Sought is the strain along [11-20] under uniaxial stress that brings the minimum direct gap of GaInSeS (R3m) to 1.42 eV, to within 0.03 eV, as calculated with HSE06@PBE in GPAW. The crystal structures were relaxed beforehand with another method, r2SCAN+D3(BJ). At settings other than -3, -1.5, 0, +1.5 and +3 %, no runs are possible.

A first calculation at +3 % yields 1.25 eV. Result of the first run: too low, at an extreme setting. That leaves the settings on one side only. Next: 0 %, which gives 1.56 eV. From the last two runs, a linear estimate gives about +1.4 %. Of the settings available, +1.5 % is nearest: 1.41 eV. This is within the tolerance, so the search ends here.